**Finding the strain along [001] under uniaxial stress that sets the volume per atom of MnCoPd2 (Pmmm)**

Question: at which strain along [001] under uniaxial stress does the volume per atom of MnCoPd2 (Pmmm) reach 14.057 Å³, within 0.005 Å³? We answer this with PBE calculations in VASP. Runs are only possible at -0.5, 0, +0.5 and +1 %.

We start at 0 %. The result is 14.089 Å³. So far the result is too high. From physics, stretching a crystal usually gives it more volume. The next setting is chosen on the side this points to. -0.5 % gives 14.056 Å³. This matches 14.057 Å³ within the tolerance. No further runs are needed. Interpolated between the runs, the setting for exactly 14.057 Å³ is about -0.485 %.